This search looks for the biaxial strain in the (100) plane at which the minimum direct gap of WMoSe4 (Pmma) equals 1.122 eV within 0.006 eV. Each run is a PBE+D3(BJ) calculation in VASP. Only the following settings can be used for a run: 0, +1, +2 and +3 %.

Starting at 0 %, I get 1.060 eV. Because the first run, at the end of the range, gave a value that was too low, I could only move in one direction. I chose +2 % and obtained 1.169 eV. A straight line through the last two runs reaches the target at about +1.1 %. The nearest available setting is +1 %, which gives 1.121 eV. The value is within the tolerance, which completes the search in three runs.